Tuning the strain normal to the plane of Al4GaP5 (Cm) by biaxial strain in the (001) plane

To find the biaxial strain in the (001) plane that brings the strain normal to the plane of Al4GaP5 (Cm) to -1.821 % (within 0.200 %), a series of PET-OMAD-S+D3(BJ) calculations was run in UPET 0.3.1. Runs are available only at -2, -1, +1 and +2 %.

A first calculation at -1 % returns 0.915 %. At this stage the value is too high. Given that a crystal that is stretched in a plane usually gets thinner across it, +2 % is the setting to try. It returns -1.783 %. Since this is within tolerance, the search ends after two runs.